# Reaching a chosen density in Ga4As3P (Cm) by adjusting the biaxial strain in the (001) plane

For Ga4As3P (Cm), the biaxial strain in the (001) plane giving a density of 5.074 g/cm³ within 0.010 g/cm³ is sought through PET-MAD-S 1.6 calculations in UPET 0.3.1. Within this study, simulations are restricted to -3, -2, -1 and 0 %.

At 0 %, the initial calculation yields 5.006 g/cm³.
Because stretching a crystal usually lowers its density, a result that is too low points to −1 % as the next setting. This run gives 5.074 g/cm³.
The result agrees with the target of 5.074 g/cm³ within the tolerance, and the search is complete.